### Finding a crystal with a target volume per atom among crystals of two elements

We searched 12 crystals of two elements for one with a volume per atom of 11.9 Å³, to within 0.2 Å³. Candidates were calculated one after the other with EAM in LAMMPS.

For all candidates, the mean atomic mass is already known. The values are given in the following table.

\begin{tabular}{lrr}
\hline
candidate & structure & mean atomic mass (u) \\
\hline
TiMo2 & cubic Laves & 79.9 \\
Co4Pd & Immm & 68.4 \\
TaCo2 & cubic Laves & 99.6 \\
TiTa & R-3m & 114.4 \\
AgPd & P4/mmm & 107.1 \\
Ni5Au3 & I4/mmm & 110.5 \\
TaMo3 & Cmmm & 117.2 \\
FeMo & Cmme & 75.9 \\
Fe4Ni & C2/m & 56.4 \\
NiPd & P4/mmm & 82.6 \\
TaMo & Cmmm & 138.4 \\
Pd4Mo & R-3m & 104.3 \\
\hline
\end{tabular}

Among crystals of two elements, a higher mean atomic mass mostly goes with a larger volume per atom, according to earlier results. This guides which candidate to try next.

The search begins with TiMo2. Its volume per atom is 17.6 Å³.

Too high a value calls for a lower mean atomic mass. The next candidate is Fe4Ni, at 56.4 u, and it gives 11.3 Å³.

A straight line through the last two results puts the target at a mean atomic mass of about 58.6 u. Of the candidates left, Co4Pd comes nearest (68.4 u), and it gives 12.0 Å³.

This crystal satisfies the target of 11.9 Å³, which ends the search.